Sought: which of 9 crystals that contain tin has a volume per atom of 14.910 Å³, within 0.400 Å³. The volume per atom is calculated with r2SCAN+D3(BJ) in VASP, one candidate at a time.

Each candidate's mean atomic mass is known from the start. The values are as follows.

| candidate | mean atomic mass (u) |
|---|---|
| MgSnN2 (P-6m2) | 42.76 |
| ZnCd2SnO4 (Pm) | 59.11 |
| GeSn2Se6 (P-31m) | 87.10 |
| SnSeS (Cm) | 76.58 |
| ZrSn3Se2S6 (C2/m) | 66.47 |
| VSnSe2S2 (Pm) | 65.29 |
| HfSnSe2S2 (P2/m) | 86.54 |
| PtSnSe3S (Pm) | 97.13 |
| Pt2SnS6 (C2/m) | 77.91 |

The choice was guided by earlier results for crystals that contain tin: where the mean atomic mass is higher, the volume per atom is mostly larger as well.

1. A first calculation, for VSnSe2S2, gives 22.042 Å³.
2. Above target, so the next candidate has a lower mean atomic mass: MgSnN2 at 42.76 u, giving 12.731 Å³.
3. Too low. Next comes ZnCd2SnO4, whose mean atomic mass is higher (59.11 u). Result: 14.664 Å³.

The crystal sought has been found.